## Going through crystals of space group R3m to hit a chosen elastic constant C12

The question is which of 15 crystals of space group R3m reaches an elastic constant C12 of 76.2 GPa, give or take 4.0 GPa. Each candidate gets its own PET-OMat-S calculation in UPET 0.3.1.

Here is the volume per atom of each candidate, from earlier calculations:

```
candidate   volume per atom (Å³)
Cd8Te3Se4S                 31.75
V2MnCoSb2                  16.49
TiVSi                      15.73
AlB3As2P2                  14.67
BaNiCu2                    21.04
V2CoIrSi8                  14.61
Mg3Cd2TeS4                 26.12
Mn2NiAuAs2                 17.41
MgCu4SeS4                  19.26
Al5Sb2As2P                 25.51
Co2Cu2Pt                   12.51
ScAgS2                     21.13
Si2Ge3Sn2C                 22.59
Nb3V3Fe2                   14.36
Si13Ge                     20.62
```

So to pick the next candidate, we lean on what earlier results show for crystals of space group R3m: those with a larger volume per atom mostly have a lower elastic constant C12.

Starting with Al5Sb2As2P, the result is 35.0 GPa. Since the result is below the target, we pick Si13Ge with its smaller volume per atom of 20.62 Å³. That gives 46.1 GPa. This is too low. A crystal with a smaller volume per atom is next. This is V2MnCoSb2, with a volume per atom of 16.49 Å³. It gives 76.7 GPa. So this is the crystal we were looking for.